# Finding the pressure that gives CdHgS2 (P3m1) a chosen minimum direct gap

The minimum direct gap of CdHgS2 (P3m1) is to be brought to 1.998 eV, within 0.009 eV, by choosing the pressure. PBE0 calculations in VASP are used. The calculations used structures relaxed beforehand with PBEsol. The possible settings are 0, 2, 4 and 6 GPa. Values between them were not calculated.

At 0 GPa, the first result is 1.926 eV.

A result that is too low at an extreme setting leaves settings on one side only. The search therefore continued with 2 GPa. This run gave 1.996 eV. The value is within the tolerance of the target, so the search stopped.